Ca3Mn2O7 (Cmcm): strain along [001] under uniaxial stress for a specified volume per atom

Goal: a volume per atom of 11.20 Å³ for Ca3Mn2O7 (Cmcm), within 0.01 Å³, set by strain along [001] under uniaxial stress. All runs are MACE-MPA-0+D3(BJ) calculations in MACE. Permitted settings for the runs are -3.6, -2.4, -1.2 and 0 %. Intermediate values are not available.

A first calculation at 0 % yields 11.40 Å³.

Stretching a crystal usually gives it more volume. As the value is too high, -2.4 % is the next setting to try. It gives 11.26 Å³.

The last two runs, joined by a straight line, meet the target at roughly -3.4 %. The next run is at -3.6 %: 11.19 Å³.

This is close enough to 11.20 Å³. The search is complete.